Among 10 sheets that contain antimony, one with an ionisation energy of 4.728 eV, within 0.020 eV, was sought. Each candidate was calculated in turn with HSE06@PBE in GPAW. Before these calculations, the structures had been relaxed with rev-vdW-DF2.

The table below lists the band gap of each candidate, taken from earlier calculations.

| candidate | form | band gap (eV) |
|---|---|---|
| Sb4Te3Se3 | single layer | 1.0 |
| SnSb2Te4 | parallel, Te over a deeper Te | 0.5 |
| GeBiSbTe4 | 2 layers | 0.8 |
| SnBiSbTe4 | single layer | 0.9 |
| Ge2Sb2Se5 | 2 layers | 0.5 |
| Sn2BiSb3Te8 | 2 layers | 0.6 |
| Ge2Bi3SbTe8 | single layer | 1.3 |
| Ge2Sb2S5 | single layer | 1.0 |
| Sb4Te5Se | single layer | 1.0 |
| GeSnSb4Te8 | single layer | 0.9 |

Previous results for sheets that contain antimony indicated that the ionisation energy mostly rose with the band gap, those with a larger band gap having a higher ionisation energy. The search followed this.

Sb4Te3Se3 came first and gave an ionisation energy of 5.345 eV.

The result was too high. Next came SnSb2Te4, with a smaller band gap of 0.5 eV, which gave 4.716 eV.

This was the crystal that was sought, and the search stopped after two runs.